The 10 crystals of three elements considered here are calculated one at a time with CHGNet 0.3.0 in the chgnet package, until one gives a density of 3.0 g/cm³ within 0.2 g/cm³. The known mean atomic masses of the candidates are as follows.

```json
[
  {"candidate": "TaVO5 (Pmn2_1)", "mean atomic mass (u)": 44.6},
  {"candidate": "GaIn3N4 (R3m)", "mean atomic mass (u)": 58.8},
  {"candidate": "TiTaO4 (P-4m2)", "mean atomic mass (u)": 48.8},
  {"candidate": "NbSbO4 (Cmmm)", "mean atomic mass (u)": 46.4},
  {"candidate": "SiCO4 (P2)", "mean atomic mass (u)": 17.3},
  {"candidate": "Ti2InC (P6_3/mmc)", "mean atomic mass (u)": 55.6},
  {"candidate": "ZnNiCu2 (P4/mmm)", "mean atomic mass (u)": 62.8},
  {"candidate": "W2MoSi6 (C2/m)", "mean atomic mass (u)": 70.2},
  {"candidate": "Ti3VO8 (Cmmm)", "mean atomic mass (u)": 26.9},
  {"candidate": "HfSO (P2_13)", "mean atomic mass (u)": 75.5}
]
```

Within crystals of three elements, earlier work shows that a higher density is mostly found together with a higher mean atomic mass, and candidates are chosen accordingly.

The first calculation, for TiTaO4, yields 7.5 g/cm³.

The result exceeds the target. The next candidate is therefore SiCO4, whose mean atomic mass is lower at 17.3 u, and it yields 2.9 g/cm³.

That result is within the tolerance, and this crystal is therefore the one sought.